This search looks among 14 crystals that contain aluminium for a minimum direct gap of 3.271 eV within 0.100 eV. Each candidate is calculated in turn with AM05 in SIESTA.

Earlier calculations already provide volume per atom for all candidates, summarised in this table.

```
candidate	volume per atom (Å³)
AlGa2N3 (R3)	11.2
Sc2AlN3 (P-3m1)	10.2
Y2AlGaN4 (I-4)	12.9
AlInP2 (P-4m2)	23.2
Mg4Al6SO12 (I-43m)	14.0
AlGa2AsP2 (P3m1)	21.4
ScAlN2 (P4/mmm)	10.0
AlGa2P3 (I-4m2)	20.6
YAlO3 (R-3)	11.3
Al2GaInSb4 (P-4m2)	30.9
Al3InP4 (Amm2)	21.9
AlCuO2 (P6_3/mmc)	10.0
Al4InN5 (R-3m)	9.2
NaAlCd2Te4 (I-42m)	34.2
```

For crystals that contain aluminium, earlier results indicate that minimum direct gap mostly falls where volume per atom is larger. The search uses this to pick candidates. The first candidate is Y2AlGaN4, with a minimum direct gap of 2.710 eV. Too low. Next is Al4InN5, whose volume per atom of 9.2 Å³ is smaller, with a result of 3.219 eV. Being within the tolerance, this crystal concludes the search.